The question is which of 11 crystals that contain sulfur reaches an effective electron mass of 0.23 mₑ, to within 0.01 mₑ. Each candidate is calculated in turn using LDA in GPAW with local orbitals. All structures used here had first been relaxed with r2SCAN+rVV10.

Values of band gap from earlier calculations are collected for all candidates in the following table.

| candidate | structure | band gap (eV) |
|---|---|---|
| Ge2SeS | Pmc2_1 | 0.921 |
| GeAs4Te6S | P-3m1 | 0.361 |
| SnPbSeS | Amm2 | 0.482 |
| Sn2SeS | Pmc2_1 | 0.573 |
| Ge4TeSe2S | Pm | 0.739 |
| Pb4TeSe2S | Pm | 0.364 |
| GeBi4Te6S | P-3m1 | 0.435 |
| In2Ge2S5 | P-3m1 | 0.368 |
| Ge4Te2SeS | Pm | 0.314 |
| Sn4Se3S | Pm | 0.621 |
| Pb8Te3Se4S | Pm | 0.313 |

Among crystals that contain sulfur, a larger band gap has mostly come with a larger effective electron mass in earlier results. The search used this to decide which candidate to try.

1. Starting with GeBi4Te6S, the calculated effective electron mass is 0.20 mₑ.
2. Too low, so a crystal with a larger band gap is tried: SnPbSeS, at 0.482 eV, which gives 0.21 mₑ.
3. The last two results give a linear estimate of about 0.576 eV for the band gap. Among the candidates left, Sn2SeS is closest with 0.573 eV, and its result is 0.23 mₑ.

This is within the tolerance, and the search ended after three runs with this crystal.